Screening crystals of space group P4mm for a chosen Young's modulus

The task is to find which of 10 crystals of space group P4mm has a Young's modulus of 127 GPa, within 10 GPa. The Young's modulus is calculated for one candidate at a time, with PET-OMAD-S in UPET 0.3.1. Earlier calculations give the mean nearest-neighbour distance for every candidate. They are listed below.

| candidate | mean nearest-neighbour distance (Å) |
|---|---|
| Ti2Nb2CN3 | 2.11 |
| Zr2Nb2CN3 | 2.19 |
| Li2PbAsP | 2.59 |
| Hf2Nb2CN3 | 2.17 |
| Ga2InAsP2 | 2.49 |
| SrHfSb2Te2 | 3.04 |
| Ca6As2Br3Cl3 | 2.85 |
| CsLuScAsC | 2.59 |
| Mg2ZnCuS4 | 2.46 |
| CsKIBr | 3.43 |

For crystals of space group P4mm, earlier results link mean nearest-neighbour distance and Young's modulus. A higher value of one mostly comes with a lower value of the other. The choice of candidates follows this.

The first candidate is Ti2Nb2CN3. Its Young's modulus comes out as 403 GPa. The value is above the target. The next candidate should have a larger mean nearest-neighbour distance. Ca6As2Br3Cl3 has 2.85 Å, and it gives 63 GPa. The value is below the target. The next candidate should have a smaller mean nearest-neighbour distance. Li2PbAsP has 2.59 Å, and it gives 28 GPa. For Li2PbAsP, the value went the wrong way. The mean nearest-neighbour distance alone does not decide the outcome. The search continues. To raise the result, Mg2ZnCuS4 is tried, with a smaller mean nearest-neighbour distance of 2.46 Å. It gives 121 GPa. The target of 127 GPa is reached within the tolerance. This crystal is the answer, found after four runs.